Calculations with optB88-vdW in SIESTA 5.4.2, one candidate at a time, are used to find which of 11 crystals that contain indium has a band gap of 0.82 eV, allowing 0.06 eV. All values refer to crystal structures that were relaxed beforehand with PBE. The mean atomic mass of all candidates is already available and is shown below.

```
candidate          mean atomic mass (u)
Ga3InP4 (R3m)                      56.0
ScGa2InN4 (R3m)                    44.4
In2Se3 (Cc)                        93.3
Ti4AlInO2 (P-6m2)                  45.7
Al5In2 (R-3m)                      52.1
ScAl2InCd2O8 (Pm)                  40.5
Sc4In3N7 (C2/m)                    44.5
Al2GaInO6 (R3)                     33.5
AlGaIn4P6 (Pm)                     61.8
In2CdSnO6 (P-6m2)                  55.7
In2CdGeO6 (P-6m2)                  51.1
```

Among crystals that contain indium, the mean atomic mass and the band gap tend to move in opposite directions in earlier results, so a higher mean atomic mass points to a smaller band gap. This helps decide where to look.

First in line is In2Se3, with a calculated band gap of 0.54 eV. Since the value is below the target, the search moves to a crystal with a lower mean atomic mass, namely AlGaIn4P6 (61.8 u), which gives 0.85 eV. This is within the tolerance of the target value, so this crystal is the answer.